# Dependence of the density of Ga3InAsN3 (P3m1) on strain along [0001] under uniaxial stress

The strain along [0001] under uniaxial stress is varied until the calculated density of Ga3InAsN3 (P3m1) comes within 0.005 g/cm³ of 6.111 g/cm³. All runs use PBEsol in VASP 6.6.1. Results may be obtained at -1.2, 0, +1.2 and +2.4 %, but not at intermediate or other settings.

The first run, at 0 %, gives 6.142 g/cm³.

At this stage the result was too high. It is known that stretching a crystal usually lowers its density. Accordingly, the search moved to +1.2 %, where the calculated value was 6.109 g/cm³. This satisfies the tolerance. In total the search comprised two runs.